### Titanium-doped crystals screened by substitution energy

Target: a substitution energy of 1.0 eV within 0.1 eV. Candidates: 8 titanium-doped crystals. Calculations: PET-MAD-S 1.6+D3(BJ), UPET, one at a time.

The distance to the site's neighbours of each candidate is known from earlier calculations:

```
candidate     crystal structure                      defect  mean distance to neighbours (Å)
Sc3AlN4                    R-3m  Ti-doped, cell of 32 atoms                             2.13
MgTa2O6                P4_2/mnm  Ti-doped, cell of 36 atoms                             1.97
Y3Al2GaIn2N8                 Cm  Ti-doped, cell of 32 atoms                             2.16
HfS2                  CdI2 type  Ti-doped, cell of 27 atoms                             2.45
Sc3Zn2InO8                   Cm  Ti-doped, cell of 28 atoms                             1.90
Li2NbBiO6                   R-3  Ti-doped, cell of 40 atoms                             1.96
TaNb3Sb4                     Cm  Ti-doped, cell of 32 atoms                             2.78
Y2ScInN4                    R3m  Ti-doped, cell of 32 atoms                             2.20
```

Trend for titanium-doped crystals from earlier results: larger distance to the site's neighbours, mostly lower substitution energy. The candidates are chosen accordingly. Starting with Ti-doped TaNb3Sb4, the substitution energy comes out as -0.7 eV. Too low. Next candidate, smaller in distance to the site's neighbours: Ti-doped HfS2 (2.45 Å), with 1.0 eV. This meets the target of 1.0 eV, so the search ends with this crystal.